At which pressure would the band gap of AlInAs2 (P-4m2) come to 1.61 eV, within 0.01 eV? We answered this with HSE06@PBE runs in GPAW. Before these calculations, the crystal structures were relaxed with PBEsol. The available runs covered 0, 0.5, 1 and 2 GPa and no other settings.

At 0 GPa, the first result was 1.40 eV. With the first run at one end of the range and its value too low, the remaining settings all lay on one side. We ran 1 GPa next and obtained 1.50 eV.

From a straight line through the last two points, the target lay at about 2.10 GPa. The run at 2 GPa, the nearest setting, gave 1.61 eV. That result lay close enough to the target of 1.61 eV, so no further runs were made.